At what share of S replaced by Se does the refractive index of ZnS (wurtzite) come to 2.322, within 0.009? This is settled by calculations with r2SCAN in the unnamed code. Runs could be performed at 0, 16.7, 50, 83.3 and 100 % and at no other settings.

A first calculation at 50 % gives 2.418. Since the value is too high and one run leaves the direction open, the next run is at 0 %, giving 2.321. This is close enough to the target, and two runs suffice. An interpolation between the runs places exactly 2.322 at about 0.5 %.